The aim is to find the strain along [0001] under uniaxial stress at which the density of states near the Fermi level of TiS (NiAs type) reaches 0.62 states/eV per atom, within 0.01 states/eV per atom. This is determined by calculations with LDA in FLEUR MaX-R8.1. The crystal structures had been relaxed beforehand with PBEsol. Runs can be performed at -1.6, -0.8, 0, +0.8 and +1.6 %, and at no other setting.

The first run, at 0 %, gives 0.57 states/eV per atom. The result falls short of the target. To establish the direction, a second run is made at −1.6 %. It gives 0.62 states/eV per atom. This is within the tolerance, and the search was stopped after two runs.